Our target is a density of 2.702 g/cm³ for CaF2 (rutile), within 0.006 g/cm³. We vary the biaxial strain in the (001) plane and calculate each setting with PET-MAD-S 1.6+D3(BJ) in UPET. The answer has to come from a fixed set of settings, because runs are possible only at 0, +1.2, +2.4 and +3.6 %.

We begin at 0 %, which gives 2.740 g/cm³. So far the result is too high. We know that stretching a crystal usually lowers its density. This points us to +2.4 %, and the run there gives 2.661 g/cm³. We fit a straight line to the last two runs and read off about +1.2 %. The run at +1.2 %, nearest to that, gives 2.700 g/cm³. That value lies close enough to the target, 2.702 g/cm³, and we stop after three runs.